### Finding the biaxial strain in the (001) plane that gives Ba2HfTiO6 (Amm2) a chosen mean nearest-neighbour distance

The biaxial strain in the (001) plane is varied until the mean nearest-neighbour distance of Ba2HfTiO6 (Amm2), calculated with PBEsol in ABINIT, lies within 0.0008 Å of 2.1210 Å. The choice is limited to -2, -1, 0, +1 and +2 %, since runs are possible only there.

The first run, at 0 %, gives 2.1190 Å. +2 % comes next and gives 2.1261 Å. It was chosen because the value so far is too low and stretching a crystal usually moves its atoms apart. A linear estimate from the last two runs puts the target near +0.6 %. The closest available setting is +1 %, which gives 2.1231 Å. No setting meets the target of 2.1210 Å. It lies between the results for 0 % and +1 %, and the closer of these is 0 % with 2.1190 Å. Linear interpolation places the target near +0.5 %.

The complete set of runs, in chronological order, is given in the table.

| strain (%) | mean nearest-neighbour distance (Å) |
|---|---|
| 0 | 2.1190 |
| 2 | 2.1261 |
| 1 | 2.1231 |